To find a minimum direct gap of 1.95 eV, within 0.07 eV, among 13 crystals that contain tellurium, I ran LDA (VWN) calculations in FLEUR for one candidate after another. Structural relaxation was carried out separately, with r2SCAN, prior to these calculations.

The mean atomic mass of each candidate is already known and is listed below.

| candidate | structure | mean atomic mass (u) |
|---|---|---|
| Zn3HgTe4 | P3m1 | 113.4 |
| ZnTe | zinc blende | 96.5 |
| Mg3ZnTe4 | P-43m | 81.1 |
| AlTlCdTe4 | I-4 | 122.0 |
| Pb6Te5Se | P2/m | 163.3 |
| K2Te | antifluorite | 68.6 |
| Pb2TeS | R-3m | 143.5 |
| Lu2SnTe | I-42d | 149.1 |
| BeTe | zinc blende | 68.3 |
| AlInCdTe4 | I-4 | 109.2 |
| Mg2AlCuTe4 | I-42m | 81.2 |
| Pb4Te2SeS | Pmm2 | 149.4 |
| CdPbTe2 | P3m1 | 143.7 |

Earlier results for crystals that contain tellurium show that those with a higher mean atomic mass mostly have a smaller minimum direct gap, and this is used to guide the choice of candidates.

The calculation for Zn3HgTe4, the first candidate, gives 0.15 eV.

Too low, so K2Te was next, as its mean atomic mass of 68.6 u is lower. The result was 1.99 eV.

This crystal is therefore the one that was sought.